Strain along [110] under uniaxial stress as a means to set the uniaxial stress of Al3InAs4 (P-43m)

The question is at which strain along [110] under uniaxial stress the uniaxial stress of Al3InAs4 (P-43m) reaches 0.78 GPa, within 0.08 GPa. Calculations with MACE-MPA-0+D3(BJ) in MACE 0.3.16 answer it. The calculations cover only the settings -1, -0.5, +0.5 and +1 %.

Starting at -0.5 %, the value is -0.42 GPa. So far the value is too low. It is known that more stretching needs more tensile stress. The search therefore moves to +1 %, which gives 0.83 GPa. This lies close enough to the target of 0.78 GPa. The search stops after two runs. Interpolating between the runs gives about +0.940 % for exactly 0.78 GPa.